## A target density of states near the Fermi level and where to find it among crystals of space group P4/mmm that contain cobalt

The task is to find, among 12 crystals of space group P4/mmm that contain cobalt, one with a density of states near the Fermi level of 0.541 states/eV per atom (within 0.040 states/eV per atom). Candidates are calculated one by one using LDA in VASP. The structures come from an earlier relaxation with PBE. Already known for all candidates is the mean atomic mass, listed below.

```
candidate,mean atomic mass (u)
AlGaCo2,53.64
Al2CoNi,42.90
Al3Co,34.97
Mn2CoPd,68.81
CoNiSi4,38.33
CoNi2Pd,70.68
TiTaCo6,72.80
Fe2CoNi,57.33
CoPdRu2,91.87
CoMo,77.44
Fe2Co2N,48.71
Fe2CoPd,69.26
```

We can use a trend seen before in crystals of space group P4/mmm that contain cobalt: a higher mean atomic mass mostly comes with a higher density of states near the Fermi level. It points to the next candidate. First up is Fe2CoPd, with a density of states near the Fermi level of 0.860 states/eV per atom. The result is too high. We move to AlGaCo2, whose mean atomic mass is lower at 53.64 u, and get 0.555 states/eV per atom. That fits the target of 0.541 states/eV per atom. The crystal is found after two runs.